# Finding the share of Ta replaced by Hf that gives TaC (rock salt) a target density

The task is to find the share of Ta replaced by Hf at which TaC (rock salt) has a density of 12.93 g/cm³, to within 0.09 g/cm³. The calculations use PET-OMAD-S in UPET 0.3.1. The available settings are 0, 25, 50, 75 and 100 %, and no others can be used for a run.

At 75 %, the starting point, the result is 13.39 g/cm³. The value is above the target, but one run does not show the direction. So we try 50 %, which gives 13.84 g/cm³. That moved us away from the target. The next run is at 100 %, on the other side, and gives 12.91 g/cm³. That is within the tolerance, and the search ends here. Interpolated between the runs, exactly 12.93 g/cm³ corresponds to about 99.0 %.